Which of the crystals that contain tungsten has the wanted Debye temperature?

The goal is a Debye temperature of 235.57 K, within 10.00 K. There are 13 crystals that contain tungsten to choose from, and each is calculated with PET-OMAD-S in UPET only when needed. From earlier calculations, the volume per atom is already known for each candidate:

\begin{tabular}{lrr}
\hline
candidate & structure & volume per atom (Å³) \\
\hline
Nb3W & R-3m & 16.99 \\
ZrCu2WO6 & R-3 & 11.11 \\
TaNbW2 & C2/m & 16.52 \\
TaWMo3 & Cm & 15.81 \\
TaRuWMo & F-43m & 15.43 \\
TiWN & P4/nmm & 11.81 \\
HfWC & P3m1 & 13.75 \\
WMo2N3 & Cm & 9.85 \\
TiAlW2 & P4/mmm & 15.39 \\
HfWO4 & P2\_1 & 10.75 \\
NbWMo2 & F-43m & 15.90 \\
V2RuW & Heusler & 13.62 \\
WMoO6 & P2\_1/m & 13.94 \\
\hline
\end{tabular}

The choice is guided by earlier results for crystals that contain tungsten, where a lower Debye temperature is mostly found together with a larger volume per atom.

The search begins with WMoO6, whose Debye temperature is 523.21 K. That is too high, so the next candidate should have a larger volume per atom: Nb3W, with 16.99 Å³. It gives 237.22 K. This crystal matches the target of 235.57 K within the tolerance, so it is the one we were looking for.